## Finding the share of In replaced by Al that gives In (I4/mmm) a chosen mean nearest-neighbour distance

For In (I4/mmm), we search for the share of In replaced by Al that gives a mean nearest-neighbour distance of 3.169 Å, within 0.020 Å, using rSCAN as implemented in VASP. We compute this quantity only at 0, 25, 50, 75 and 100 %.

The search begins at 0 %, which yields 3.282 Å. Because the first run sits at an extreme setting and its value exceeds the target, every remaining candidate lies on one side. The next run uses 50 % and yields 3.030 Å. The straight line through the two most recent points crosses the target at roughly 22 %. Running at 25 %, as close as the settings allow, gives 3.183 Å. The result meets the tolerance, and no further runs are needed.